**Which of the crystals of space group P4/mmm has the wanted transverse speed of sound?**

We want to find, among 15 crystals of space group P4/mmm, a crystal with a transverse speed of sound of 5.4 km/s, allowing 0.1 km/s either way. The transverse speed of sound is calculated one candidate after another with PBEsol in the unnamed plane-wave code. For each candidate, the mean nearest-neighbour distance has been calculated before, and we gather these values in the table below.

| candidate | mean nearest-neighbour distance (Å) |
|---|---|
| Sc3AlCu2 | 2.79 |
| Ti3Rh2Mo | 2.65 |
| BaHfZn2 | 2.96 |
| MgZr2IN3 | 2.30 |
| ZrVSiC | 2.34 |
| BaSrSbCl | 3.27 |
| TaNb2Mo3 | 2.77 |
| NiPt2Sn | 2.76 |
| TiAl2Ru3 | 2.60 |
| AgMo3 | 2.71 |
| AlRu2Si | 2.52 |
| NbCu2Ir | 2.62 |
| Al4GaCo5 | 2.45 |
| CaZrAl2O6 | 1.97 |
| ZnCdCu2O4 | 2.18 |

For crystals of space group P4/mmm, earlier results indicate that mean nearest-neighbour distance and transverse speed of sound mostly run against each other. A larger mean nearest-neighbour distance tends to mean a smaller value of transverse speed of sound, and we let this steer the search. First we calculate AgMo3 and obtain a transverse speed of sound of 2.5 km/s. We are below the target and therefore move to a smaller mean nearest-neighbour distance. For CaZrAl2O6, at 1.97 Å, we find 5.4 km/s. The result meets the condition, so this is the crystal sought, found after two runs.